The question is at which biaxial strain in the (0001) plane the band gap of ScGe2SbTe5 (P3m1) reaches 0.310 eV, within 0.008 eV. Calculations with LDA in VASP 6.6.1 provide the answer. Before the calculations, the structures were relaxed with rVV10. Calculations are available only at 0, +1.2, +2.4 and +3.6 %, so the search is confined to these settings.

The first calculation, at 0 %, gives 0.412 eV. With the first run placed at one end of the range of settings and its result too high, the remaining candidates all lay on one side, and the following run, at +2.4 %, gave 0.307 eV. That result falls within the tolerance, which brought the search to an end. Interpolated between the runs, the setting for exactly 0.310 eV lies at about +2.33 %.